We searched 12 crystals that contain niobium for a Young's modulus of 435 GPa within 9 GPa, running PET-MAD-S 1.6 in UPET 0.3.1 on one candidate at a time.

Each candidate's formation energy, taken from earlier calculations, is given in the table.

| candidate | structure | formation energy (eV/atom) |
|---|---|---|
| TaNbMo3 | Cm | -0.1026 |
| Ti2TaNbSi8 | Pm | -0.4792 |
| NbAl5 | P6_322 | -0.2419 |
| Nb6AlIn | Pm-3 | -0.1395 |
| Ta3NbRu4 | I4/mmm | -0.3299 |
| NbPd | P4/nmm | -0.3352 |
| TaNb2AlW4 | P4/mmm | 0.0002 |
| TaNbP2 | Cm | -0.7894 |
| ZrTaNb4N6 | P3m1 | -1.4299 |
| TaNb2C3 | Immm | -0.7129 |
| Ta2NbC3 | Immm | -0.7281 |
| Zr2NbV2Re | C2/m | -0.1916 |

Earlier results for crystals that contain niobium showed that those with a higher formation energy mostly had a lower Young's modulus, and this guided the choice.

We started with Nb6AlIn, which gave 122 GPa.

The value fell short of the target, so we moved to a lower formation energy and took TaNbP2 (-0.7894 eV/atom), which gave 237 GPa.

This was too low, so the next candidate had a lower formation energy: ZrTaNb4N6, at -1.4299 eV/atom. It gave 432 GPa.

That matched the target of 435 GPa, so the search stopped after three runs.